# Screening crystals that contain hafnium for a specified linear thermal expansion coefficient at 300 K

Problem: 15 crystals that contain hafnium are candidates for a linear thermal expansion coefficient at 300 K of 8.64 ×10⁻⁶/K, within 0.20 ×10⁻⁶/K. We calculate them one by one with PBEsol in VASP. Start from Debye temperature, known for each candidate from earlier calculations.

| candidate | elastic Debye temperature (K) |
|---|---|
| HfAu (P4/nmm) | 257 |
| Hf2VB6 (R-3m) | 781 |
| HfSi (Cmcm) | 400 |
| HfPtSi (half-Heusler) | 307 |
| Zr3HfN4 (Pm-3m) | 623 |
| ZrHf3N4 (P4/mmm) | 544 |
| HfGeTe (P4/nmm) | 310 |
| HfGeS (P4/nmm) | 404 |
| HfSi2 (Cmcm) | 462 |
| HfAlCu2 (Heusler) | 329 |
| HfNbC2 (P4/mmm) | 643 |
| Hf3TiN4 (Pm-3m) | 573 |
| HfTaCN (P4/mmm) | 554 |
| Zr3HfO8 (I-42m) | 484 |
| HfGeO4 (I4_1/a) | 524 |

Earlier results for crystals that contain hafnium show that a higher Debye temperature mostly goes with a smaller linear thermal expansion coefficient at 300 K. This guides the choice. First, HfGeO4. Its linear thermal expansion coefficient at 300 K comes out as 4.36 ×10⁻⁶/K. The result is below the target, so we move to a lower Debye temperature and take HfAu, at 257 K. Result: 8.91 ×10⁻⁶/K. The last two results, on a straight line, meet the target at a Debye temperature of about 273 K. Nearest among those left: HfPtSi, 307 K, giving 6.16 ×10⁻⁶/K. After three runs, the search for 8.64 ×10⁻⁶/K stops without a match. The results and the search rule require a Debye temperature between 257 K and 307 K, and none of the remaining candidates lies in that interval. The nearest value found was 8.91 ×10⁻⁶/K, for HfAu.